The task is to find the biaxial strain in the (0001) plane that brings the density of Gd2PSe (R-3m) to 7.17 g/cm³ within 0.01 g/cm³. I use PET-OMat-S in UPET for each run. Runs are only possible at 0, +0.5, +1 and +1.5 %.

The first run, at 0 %, gives 7.24 g/cm³. With the value too high, I use the fact that stretching a crystal usually lowers its density and pick +0.5 % next. This gives 7.20 g/cm³. The straight line through the last two runs crosses the target at about +0.88 %. I therefore calculate at +1 %, the nearest setting, which yields 7.17 g/cm³. This satisfies the tolerance, so no further run is needed.